Searching crystals that contain cobalt for one with a wanted formation energy

To find, among 11 crystals that contain cobalt, the one with a formation energy of -0.514 eV/atom, within 0.030 eV/atom, I calculated the candidates one by one using revTPSS in VASP. Earlier calculations give the mean nearest-neighbour distance for every candidate, and I have collected these in the following table.

| candidate | structure | mean nearest-neighbour distance (Å) |
|---|---|---|
| TaNbCo6 | Fm-3m | 2.545 |
| TaCo6W | Fm-3m | 2.523 |
| CoMo | CsCl type | 2.579 |
| Fe2CoPb | F-43m | 2.599 |
| TiCo | CsCl type | 2.557 |
| CoPtSi | half-Heusler | 2.358 |
| CoPd | WC type | 2.605 |
| Co4Si3Ge | R3 | 2.314 |
| CoPt | R-3m | 2.616 |
| Fe3Co2Pd | P4/mmm | 2.461 |
| CoPd | R-3m | 2.609 |

Since earlier results for crystals that contain cobalt show that a larger mean nearest-neighbour distance mostly comes with a higher formation energy, I let this guide the choice.

The first candidate was CoPd (R-3m), with a formation energy of 0.161 eV/atom.

Since the result was above the target, I moved to CoPtSi, with a smaller mean nearest-neighbour distance of 2.358 Å, and got -0.506 eV/atom.

That matches -0.514 eV/atom, so this crystal is the one the search was after.